In this exercise we look for the biaxial strain in the (001) plane at which Ti3NbSi4 (Pmmm) has a volume per atom of 15.14 Å³, within 0.01 Å³. The calculations are done with PET-OMat-S in UPET 0.3.1. We are restricted to the settings 0, +0.5, +1 and +1.5 %, and no other runs can be performed.

Our first run is made at 0 %, and it gives 15.06 Å³. So far the value is too low. Since stretching a crystal usually gives it more volume, the next setting should lie on the side that corrects this, and we therefore try +0.5 %, which gives 15.14 Å³. That is close enough to 15.14 Å³ to meet the tolerance, and the search is therefore finished.